**Finding the biaxial strain in the (001) plane that gives ZnCd2SeS2 (I-4m2) a target mean nearest-neighbour distance**

Target: a mean nearest-neighbour distance of 2.4421 Å for ZnCd2SeS2 (I-4m2), within 0.0005 Å. The biaxial strain in the (001) plane is varied in LDA runs with SIESTA. We can run at -1, -0.5, 0, +0.5 and +1 % only.

The first run, at 0 %, gives 2.4382 Å. The value so far is too low. Since stretching a crystal usually moves its atoms apart, the next run uses +1 %, which gives 2.4432 Å.

The results at 0 % and +1 % bracket the target. The next run, at +0.5 %, gives 2.4407 Å. No setting meets the target 2.4421 Å. The neighbouring settings +0.5 % and +1 % bracket it without either result falling within tolerance, and +1 % comes closest with 2.4432 Å. Linear interpolation between them puts the target near +0.78 %.

All runs described above, in the order they were made:

\begin{tabular}{lr}
\hline
strain (\%) & mean nearest-neighbour distance (Å) \\
\hline
0 & 2.4382 \\
1 & 2.4432 \\
0.5 & 2.4407 \\
\hline
\end{tabular}